Among 11 crystals that contain barium, which one reaches a formation energy of -0.39 eV/atom within 0.09 eV/atom? r2SCAN calculations in the unnamed code test one candidate at a time. For each candidate, the mean atomic mass is already available:

```
candidate      structure  mean atomic mass (u)
BaSn3         Cu3Au type                   123
Ba2Fe2Se2OF2      I4/mmm                    66
Ba2N                R-3m                    96
Ba3ZrSn2O9        P4/mmm                    59
BaCoF6              R-3m                    39
Ba2ZrPdO6          Fm-3m                    57
BaRu2O6            P-31m                    48
BaCe2SnO6             R3                    63
BaSrNi2S6          P-6m2                    53
Ba4PbO5             I4/m                    84
BaIn2             P4/nmm                   122
```

Earlier results for crystals that contain barium show that those with a higher mean atomic mass mostly have a higher formation energy. This guides the choice among the candidates.

1. The calculation for BaCoF6 comes first and yields -2.81 eV/atom.
2. To raise the result, a crystal with a higher mean atomic mass is taken: Ba2N (96 u). Its result is -0.59 eV/atom.
3. This is too low, so the next candidate has a higher mean atomic mass: BaIn2, at 122 u. It gives -0.60 eV/atom.
4. For BaIn2, the result moved the wrong way. The mean atomic mass is therefore not the only guide. To raise the result, a crystal with a higher mean atomic mass is taken: BaSn3 (123 u). Its result is -0.35 eV/atom.

This crystal meets the target of -0.39 eV/atom within the tolerance and is the one that was looked for.